Which of 11 crystals of space group Cmcm has a minimum direct gap of 1.9 eV, within 0.1 eV? To find out, the minimum direct gap is calculated with LDA in GPAW for one candidate at a time. For the structures themselves, a prior relaxation with PBEsol was used. The table below lists the mean atomic mass of each candidate, which is already known.

| candidate | mean atomic mass (u) |
|---|---|
| CsAgCl2 | 77.9 |
| BiCN2F | 53.6 |
| InI | 120.9 |
| KAg2I3 | 105.9 |
| CdSO4 | 34.7 |
| CuAgS | 67.8 |
| RbAuSe | 120.5 |
| BiPO4 | 50.7 |
| MgSeO4 | 27.9 |
| MgSO4 | 20.1 |
| MgTeO4 | 36.0 |

Among crystals of space group Cmcm, a higher mean atomic mass has mostly gone together with a smaller minimum direct gap in earlier results, and the search makes use of this. The first candidate is InI, whose minimum direct gap comes out at 1.0 eV. Since the value falls short of the target, the search moves to CsAgCl2, whose mean atomic mass of 77.9 u is lower. Its result is 2.5 eV. A linear estimate from the two latest results places the target near a mean atomic mass of 95.1 u. Among the remaining candidates, KAg2I3 (105.9 u) is closest, and its result is 1.9 eV. Since this falls within the tolerance, the search is complete and this crystal is the answer.